**Crystals of space group Ima2 screened for a target density of states near the Fermi level**

The goal is a density of states near the Fermi level of 0.672 states/eV per atom, within 0.030 states/eV per atom, and the candidates are 11 crystals of space group Ima2. Calculations with PBEsol in VASP are done for one candidate at a time. For each candidate, the volume per atom has been calculated before. These values are collected in the table below.

| candidate | volume per atom (Å³) |
|---|---|
| HfTaSi | 16.9 |
| LuZnSn | 21.3 |
| SrTaP2Cl | 22.8 |
| YZnSn | 22.2 |
| FePdB | 10.3 |
| HfWSi | 16.0 |
| CoPdB | 10.0 |
| Hg2TeS | 24.5 |
| HfNbSi | 16.9 |
| GePbB2C | 15.7 |
| MnFeB | 8.5 |

The selection is guided by a trend seen in earlier results for crystals of space group Ima2: a larger volume per atom mostly comes with a lower density of states near the Fermi level.

The search begins with SrTaP2Cl. Its density of states near the Fermi level is 0.185 states/eV per atom. Since the value is too low, the next choice is GePbB2C, with a smaller volume per atom of 15.7 Å³. The result is 0.191 states/eV per atom. That is too low. A candidate with a smaller volume per atom is needed, so CoPdB (10.0 Å³) comes next and gives 0.940 states/eV per atom. A linear estimate puts the target at a volume per atom of about 12.0 Å³. Of the remaining crystals, FePdB comes closest with 10.3 Å³, and its calculation gives 0.674 states/eV per atom. With this result, the search for a crystal near 0.672 states/eV per atom is complete.